We ask what share of Se replaced by S brings the lattice parameter b of Pb2TeSe (Cm) to 4.45 Å, allowing a deviation of 0.01 Å. The answer is sought through calculations with PET-MAD-S 1.6 in UPET. At our disposal are runs at the settings 0, 33.3, 66.7 and 100 % and at no others, and it is within this set that the answer has to be found.

The first run, at 0 %, gives 4.51 Å. The search began at an end of the available settings, where the result proved too high. With every remaining option on the opposite side, the natural next step was 33.3 %, and it produced 4.48 Å.

Drawing a straight line through the last two points, one expects the target near 67 %. The run at 66.7 %, the nearest setting to this, yields 4.45 Å. The value is within the tolerance, so the search stops at this point.